Searching crystals that contain oxygen for a target band gap

We look among 11 crystals that contain oxygen for one with a band gap of 3.9 eV, to within 0.1 eV. Each candidate is calculated separately with PBE in PySCF. Keep in mind that the geometries come from an earlier relaxation with r2SCAN.

The candidates and their known mean atomic mass are listed below.

\begin{tabular}{lr}
\hline
candidate & mean atomic mass (u) \\
\hline
Hf2SnO6 (P-3m1) & 63.5 \\
KTi2BiO6 (Fm-3m) & 44.0 \\
BaSr2Sn3O6 (C2) & 63.7 \\
LaSc2BiO6 (P4/mmm) & 53.4 \\
CaHfAl2O6 (R32) & 36.9 \\
WGeO4 (P2\_13) & 53.4 \\
Ba2SnPbO6 (P4/mmm) & 69.7 \\
ZrHf2O6 (P-3m1) & 60.5 \\
LaAlO3 (R-3c) & 42.8 \\
KLaTi2O6 (Fm-3m) & 37.0 \\
LaLuSc2O6 (P-3m1) & 50.0 \\
\hline
\end{tabular}

Earlier results for crystals that contain oxygen show that those with a higher mean atomic mass mostly have a smaller band gap. We use this to guide the choice of the next candidate.

Run 1: LaSc2BiO6, giving 1.7 eV. Since the value is too low, the next choice is CaHfAl2O6, whose mean atomic mass of 36.9 u is lower. It yields 4.0 eV. This crystal falls within the tolerance of the target, so the search ends with it.